# Searching among crystals of space group Pm-3m for a given density

Which of 12 crystals of space group Pm-3m has a density of 2.5 g/cm³, within 0.1 g/cm³? The density is calculated with PBE in the unnamed code, one candidate at a time. The table gives the known mean atomic mass of every candidate.

| candidate | mean atomic mass (u) |
|---|---|
| Ga3O2 | 48.23 |
| NaH8 | 3.45 |
| Nb | 92.91 |
| GaC4 | 23.55 |
| Mg3SiO | 23.40 |
| Y3BO4 | 42.69 |
| VAl3N4 | 23.49 |
| Sr3Be4 | 42.70 |
| Mg2Zr3 | 64.46 |
| Be3SbP | 35.95 |
| Ge3Se4 | 76.25 |
| Cd2Te3 | 121.52 |

The mean atomic mass serves as a guide here, since earlier results for crystals of space group Pm-3m show that a higher mean atomic mass mostly comes with a higher density.

First run: Be3SbP, giving 3.9 g/cm³. The result is above the target. We move to a lower mean atomic mass and take NaH8 (3.45 u), which gives 0.8 g/cm³. A straight line through the last two results gives a target mean atomic mass of about 21.27 u. Mg3SiO, at 23.40 u, is the closest one left and yields 2.6 g/cm³. That is the crystal sought. Search complete after three runs.